### Which of the crystals of 5 elements has the wanted band gap

Our goal is a band gap of 1.24 eV, within 0.05 eV, among 9 crystals of 5 elements. We run PBE+rVV10L in VASP on one candidate at a time. All structures used here were first relaxed with PBE+D3(BJ).

Each candidate comes with a known mean atomic mass, listed below.

```
candidate	structure	mean atomic mass (u)
AlGaIn2Se2S2	Pm	69
Al2AsPSe4S4	P-4	50
Nb2WSnSe4S4	Pmm2	78
AlGa3In4Se4S4	Pm	71
Al2AsPSe4S4	P2	50
Nb2Mo2TeSe6S	P3m1	84
Zr2TiSnN4Cl4	Fmm2	46
Al3GaIn4Se4S4	Pm	66
Hf3Sn3Te4Se2S6	P3	97
```

Within crystals of 5 elements, earlier results link the two properties. Crystals with a higher mean atomic mass mostly have a smaller band gap, and we pick the next candidate with this in mind.

For AlGaIn2Se2S2, the first crystal we try, the result is 0.96 eV.

The value is below the target, so we go to a lower mean atomic mass. Al3GaIn4Se4S4, with 66 u, gives 1.05 eV.

To bring the result up, we choose Al2AsPSe4S4 (P-4), whose mean atomic mass of 50 u is lower. Its result is 1.27 eV.

This is the crystal we were looking for, so the search stops here.